At which shear strain ε_xz does the energy above the undeformed crystal of Zr (hcp) reach 2.2 meV/atom, within 0.1 meV/atom? Calculations with PBE in the unnamed plane-wave code answer this. Runs could be performed at +0.29, +0.57, +0.86, +1.14, +1.43, +1.71 and +2 % and at no other settings.

At +0.57 %, the first run yields 0.2 meV/atom. The value so far was too low. Since the energy rises as the crystal is deformed further, the next run moved to +0.86 %, which gave 0.5 meV/atom. Further along, at +1.14 %, the value becomes 1.0 meV/atom, the previous step having been too short.

The last step went the right way but not far enough, so the next run is at +1.43 %, further on. It gives 1.5 meV/atom. The direction was right, the distance not. At +1.71 %, further along, the value is 2.2 meV/atom. Since this is within the tolerance of the target value, the search was complete after five runs.